Tuning the maximum zone-centre phonon frequency without LO shift of C (single layer) through the biaxial strain in its plane

This section asks which biaxial strain in its plane gives C (single layer) a maximum zone-centre phonon frequency without LO shift of 1717 cm⁻¹, within 10 cm⁻¹. Each run is an AM05 calculation in SIESTA. The calculations are limited to a fixed set of settings, namely -1.6, -0.8, 0, +0.8 and +1.6 %.

Our first run is at −0.8 % and gives 1670 cm⁻¹.

Since the result is too low and the direction is not yet known, a second run at +0.8 % is needed. It yields 1561 cm⁻¹.

A straight line through the last two runs reaches the target at about −1.49 %. The nearest available setting is −1.6 %, which gives 1715 cm⁻¹.

With the result inside the tolerance around the target of 1717 cm⁻¹, the search is complete.